Which of 11 films that contain oxygen has a band gap of 4.96 eV? A deviation of up to 0.20 eV is accepted. The band gap is computed with r2SCAN in the unnamed plane-wave code, for one crystal after another. Each candidate has a mean nearest-neighbour distance from earlier calculations. These values are collected in the following table.

| candidate | crystal structure | film | mean nearest-neighbour distance (Å) |
|---|---|---|---|
| In2O3(0001) | R-3c | 9.7 Å | 2.077 |
| SiO2(110) | rutile | 11.9 Å | 1.723 |
| YAlO3(11-20) | R-3c | 5.3 Å | 1.910 |
| ZrTi2O(100) | Cmmm | 11.7 Å | 2.136 |
| SrBi2O6(11-20) | P-31m | 11.1 Å | 2.113 |
| ZnCdO2(110) | P4/mmm | 6.9 Å | 2.160 |
| KBrO3(11-20) | R3m | 14.8 Å | 1.889 |
| CuScO2(11-20) | P6_3/mmc | 4.8 Å | 1.872 |
| SnPb3O6(11-20) | R-3 | 5.9 Å | 2.080 |
| CdO(001) | rock salt | 14.1 Å | 2.347 |
| BaSrO2(11-20) | R-3m | 9.6 Å | 2.504 |

For films that contain oxygen, earlier results show a trend. Where the mean nearest-neighbour distance is larger, the band gap is mostly smaller. The choice of candidates follows this trend. The first calculation is for In2O3(0001). The band gap is 1.96 eV. Since the value is too low, the next crystal needs a smaller mean nearest-neighbour distance. SiO2(110) has a mean nearest-neighbour distance of 1.723 Å. Its calculated value is 4.87 eV. This crystal meets the tolerance. The search among candidates is complete.